**Matching a wanted density of states near the Fermi level within crystals that contain silver**

Target: density of states near the Fermi level of 0.318 states/eV per atom ± 0.020 states/eV per atom among 11 crystals that contain silver. Candidates are calculated one by one with PBEsol+SOC in FLEUR MaX-R8.1. Before the calculations, each structure was relaxed using PBEsol.

Candidates with their known mean atomic mass:

```
candidate          mean atomic mass (u)
Zr2Ag (I4/mmm)                       97
Zr2AgPt (P4/mmm)                    121
LaAgPb2 (P4/nmm)                    165
LiInAg2 (Heusler)                    84
TaAg (Cmmm)                         144
LiAlAg2 (Heusler)                    62
LiAgPtSn (F-43m)                    107
Ag2AuSb (P-3m1)                     134
NbAg (Cmmm)                         100
InAgO (P4/mmm)                       80
LuYAgOs (F-43m)                     140
```

In earlier results for crystals that contain silver, mean atomic mass and density of states near the Fermi level mostly rise together: a higher mean atomic mass goes with a higher density of states near the Fermi level. The next candidate is chosen on that basis.

Run 1, LaAgPb2: 0.528 states/eV per atom. The result is too high. Moving to a lower mean atomic mass, LuYAgOs at 140 u gives 0.530 states/eV per atom. LuYAgOs went the wrong way despite its mean atomic mass, so the mean atomic mass alone does not decide. Continuing. To bring the value down, LiAgPtSn is chosen for its lower mean atomic mass (107 u). Result: 0.316 states/eV per atom. This crystal meets the target within the tolerance. The search stops here.